Question: which of 10 crystals of four elements reaches a density of 8.22 g/cm³, within 0.20 g/cm³? I answer it one calculation at a time, with MACE-MPA-0 in MACE.

The mean atomic mass of each candidate is already known:

| candidate | structure | mean atomic mass (u) |
|---|---|---|
| GeAs2Te2S2 | I-4m2 | 77.40 |
| ZrTaSiN | R3m | 78.57 |
| NbV2MoO8 | Pmmm | 34.89 |
| TiAlBi2O6 | I4/m | 58.88 |
| ZnCu2GeTe4 | Aem2 | 96.94 |
| LiInPb2O6 | P-31m | 63.22 |
| KYSn2O6 | P4/mmm | 46.14 |
| ZrPtSiP | P4/nmm | 86.34 |
| CsLaHf2O6 | P4/mmm | 72.48 |
| ZnSi2GeO7 | C2 | 27.83 |

Earlier results for crystals of four elements show that those with a higher mean atomic mass mostly have a higher density. I use this to choose candidates. I begin with KYSn2O6 and get a density of 5.69 g/cm³. Too low a result was obtained, and the next candidate, ZrTaSiN, was picked for its higher mean atomic mass of 78.57 u. Its result is 8.90 g/cm³. The last two results, joined by a straight line, point to a mean atomic mass of about 71.70 u. I pick CsLaHf2O6, at 72.48 u, and get 8.31 g/cm³. That matches 8.22 g/cm³, so the search ends here.